Here is the question. Which of these 12 crystals of space group R3m has an elastic constant C44 of 38.65 GPa, within 7.00 GPa? We calculate the elastic constant C44 one candidate at a time, with PET-OMAD-S in UPET 0.3.1. We start from what earlier calculations give us. That is the mean nearest-neighbour distance of every candidate, listed below.

```
candidate      mean nearest-neighbour distance (Å)
HgCdTe2                                      2.816
Cd4Hg4TeSe4S3                                2.590
AlIn4Sb4As                                   2.718
Ge2Pb5C3                                     2.451
Hf6NbC4N3                                    2.253
YSc3In3N7                                    2.285
AgPtRh3                                      2.677
Ga3InBi3P                                    2.562
Al2GaInBN5                                   1.823
Zn4HgTe2Se3                                  2.510
MgCdSe2                                      2.593
HfTi3CN3                                     2.139
```

Earlier results for crystals of space group R3m show a trend. Those with a larger mean nearest-neighbour distance mostly have a lower elastic constant C44. We use this to guide the choice.

Take HgCdTe2 first. It gives 8.70 GPa. The result is too low, so the next mean nearest-neighbour distance should be smaller. AgPtRh3 has 2.677 Å. It gives 73.66 GPa. The last two results define a straight line. That line reaches the target near a mean nearest-neighbour distance of 2.752 Å. So we take AlIn4Sb4As, at 2.718 Å, and get 20.50 GPa. Here is where the search ends. The results so far, together with the rule we searched by, put the wanted crystal at a mean nearest-neighbour distance between 2.677 Å and 2.718 Å. None of the untried candidates falls in that window. The closest we got was AlIn4Sb4As, at 20.50 GPa. That took three runs in total.